## Protocol: the strain along [001] under uniaxial stress needed for a target volume per atom of LaN (rock salt)

At which strain along [001] under uniaxial stress does the volume per atom of LaN (rock salt) come to 18.47 Å³, within 0.02 Å³? I settle this with MACE-MPA-0 calculations in MACE. The set of settings I can compute is fixed to -2.4, -1.2, 0, +1.2 and +2.4 %, and no other setting can be checked.

I start at 0 %. The result is 18.62 Å³. The last run left the value too high. Given that stretching a crystal usually gives it more volume, the next setting should be −1.2 %. With it I get 18.54 Å³.

A straight line through the last two runs reaches the target at about −2.2 %. The nearest available setting is −2.4 %, which gives 18.47 Å³. That meets the target of 18.47 Å³ within the tolerance, and the search ends after three runs.